## Search over strain along [110] under uniaxial stress for a target uniaxial stress of K2SeBr6 (Fm-3m)

For K2SeBr6 (Fm-3m), the strain along [110] under uniaxial stress was sought at which the uniaxial stress equalled -0.165 GPa to within 0.010 GPa. The uniaxial stress was calculated with PBE using VASP. The calculations were restricted to -1, -0.5, +0.5 and +1 %, and no other settings were available.

Starting at -0.5 %, the calculation gave a value of -0.076 GPa. The current value was too high, and because more stretching needs more tensile stress, the search turned to the side this implied. At -1 % the result was -0.160 GPa. This met the target of -0.165 GPa within the tolerance, and no further runs were made.